This section describes a search for the strain along [010] under uniaxial stress that brings the band gap of Ta2O5 (Cmmm) to 2.178 eV, within a tolerance of 0.004 eV. All runs used PBEsol in GPAW. Only the settings 0, +0.8, +1.6 and +2.4 % are accessible in these calculations.

The first run, at 0 %, gives 2.091 eV. Because the first run was made at an extreme setting and its value came out too low, the search can move in one direction only. With +1.6 %, the result is 2.150 eV. The linear estimate based on the last two runs is about +2.36 %. At +2.4 %, the nearest setting available, the result is 2.180 eV. With this, the target of 2.178 eV is met within the tolerance, and the search is finished after three runs.